Finding the biaxial strain in the (100) plane at which WMo5 (C2/m) reaches a target density

The aim is the biaxial strain in the (100) plane at which WMo5 (C2/m) has a density of 11.528 g/cm³, to within 0.020 g/cm³. Calculations use r2SCAN in VASP 6.6.1. Runs are restricted to 0, +1, +2 and +3 %, and the search is confined to these settings.

At 0 %, the first calculation gives 11.667 g/cm³.

It is known that stretching a crystal usually lowers its density. Because the current value is too high, the next run used +2 % and obtained 11.405 g/cm³.

By a straight line through the last two runs, the target lies at about +1.1 %. Taking the nearest setting, +1 %, the result is 11.537 g/cm³.

That result is within the tolerance, and the search stops after three runs.